The aim was a volume per atom of 10.37 Å³ for Ga2O3 (C2/m), with a tolerance of 0.03 Å³, reached by varying the biaxial strain in the (001) plane. All runs were done in UPET at the PET-OMAD-S level. Runs were available for -1.5, 0, +1.5 and +3 %, and only for these.

The first run, at +3 %, gave 11.03 Å³. +1.5 % was run next and gave 10.80 Å³. It lay on the side indicated by physics, since stretching a crystal usually gives it more volume and the value so far had been too high.

A straight line through the last two runs reached the target at about −1.3 %. The nearest available setting was −1.5 %, which gave 10.37 Å³. Since this met the target within the tolerance, the search was complete after three runs.